# Finding the share of As replaced by P at which AlInAs2 (Cm) reaches a set volume per atom

This search varies the share of As replaced by P for AlInAs2 (Cm). The target volume per atom is 25.05 Å³, within 0.10 Å³. Each run is a calculation with r2SCAN in VASP. The choice of setting is limited to 0, 16.7, 50, 83.3 and 100 %.

Start at 100 %. The run gives 22.93 Å³. The value from the first run is too low. That run used an extreme setting, so only one direction is left. We take 83.3 % next. The result is 23.35 Å³.

The last two runs define a straight line. It meets the target near 16 %. The closest setting is 16.7 %, which gives 25.02 Å³. This is close enough. The search stops.